**Finding the pressure that gives Pt3Sn (Cu3Au type) a wanted elastic constant C12**

Using PET-OMAD-S in UPET 0.3.1, the elastic constant C12 of Pt3Sn (Cu3Au type) is calculated at several values of the pressure until it comes to 174.9 GPa, within 3.0 GPa. The calculations are limited to 0, 3, 6, 9 and 12 GPa, and no other settings are possible.

A first calculation at 3 GPa gives 180.7 GPa. The result lies above the target. To find the direction, a second point is calculated at 6 GPa. It gives 192.9 GPa. The direction was wrong, so we turn around and run at 0 GPa. The result is 173.2 GPa. The result falls within the tolerance. No further runs are needed. For exactly 174.9 GPa, interpolation between the runs suggests a setting of about 0.68 GPa.